Search for a target electronic permittivity among crystals that contain fluorine

The aim is a crystal among 12 crystals that contain fluorine whose electronic permittivity is 2.78, within 0.05. The electronic permittivity is obtained with PBE in VASP 6.6.1 for one candidate after another.

For each candidate, the minimum direct gap is known from earlier calculations:

| candidate | minimum direct gap (eV) |
|---|---|
| Rb2TiF6 (P-3m1) | 4.856 |
| PH4F (P6_3mc) | 5.665 |
| SrCa2F6 (I4/mmm) | 7.027 |
| CaF2 (Pmc2_1) | 6.642 |
| SnF2 (P4_12_12) | 3.865 |
| NaAsF4 (R-3m) | 3.894 |
| KCaF3 (cubic perovskite) | 6.300 |
| CaClF (P4/nmm) | 5.692 |
| YHF2 (P4/mmm) | 4.133 |
| RbAlF4 (P4/mbm) | 7.007 |
| CdSnF4 (R-3m) | 3.176 |
| BeF2 (fluorite) | 7.296 |

The choice among crystals that contain fluorine is guided by earlier results. Within crystals that contain fluorine, a larger minimum direct gap mostly comes with a lower electronic permittivity.

First, SrCa2F6 is calculated: 2.24.

This is too low, so a crystal with a smaller minimum direct gap is next: Rb2TiF6, at 4.856 eV. It gives 2.27.

The target lies above this value, so CdSnF4, at a smaller minimum direct gap of 3.176 eV, is calculated next: 3.42.

A linear estimate from the last two results gives a minimum direct gap of about 4.111 eV. Of the remaining candidates, YHF2 (4.133 eV) is closest. It yields 2.33.

A straight line through the last two results puts the target at a minimum direct gap of about 3.738 eV. SnF2 comes nearest among those left, at 3.865 eV, and gives 3.21.

The result exceeds the target. NaAsF4, whose minimum direct gap is larger at 3.894 eV, follows and gives 3.11.

The results so far and the rule guiding the search place the wanted crystal at a minimum direct gap between 3.894 eV and 4.133 eV. No untried candidate falls in this range. The closest result was that of NaAsF4, at 3.11.